**Choosing from crystals that contain tellurium on the basis of density**

Candidates are drawn from 10 crystals that contain tellurium, and for each in turn the density is calculated with PBE in VASP. The aim is a value of 7.03 g/cm³, within 0.07 g/cm³. Each candidate's mean atomic mass, known beforehand, is given in the table below.

```
candidate	structure	mean atomic mass (u)
Pb5Te2S3	I-4m2	138.74
Sn2Pb2TeSeS2	Pm	115.31
LiMn2Te4	spinel	89.60
Mg2Cd3Te4Se	Cm	97.52
SnPbTeSe	R3m	133.12
Ge2SnTe3	I4/mmm	107.80
ZnPb3Te3Se	R3m	143.59
Mg2ZnCd2Hg3Te8	Cm	122.59
Mn2Cd2Te3Se	P3m1	99.56
Mg4TeSe2S	I-42m	51.85
```

The choice is guided by earlier results for crystals that contain tellurium, in which a higher mean atomic mass is mostly accompanied by a higher density.

The search begins with Ge2SnTe3, which gives 6.12 g/cm³. The value lies below the target, so SnPbTeSe, whose mean atomic mass of 133.12 u is higher, is calculated next, giving 7.01 g/cm³. As the value meets the target of 7.03 g/cm³ within the tolerance, the search ends with this crystal.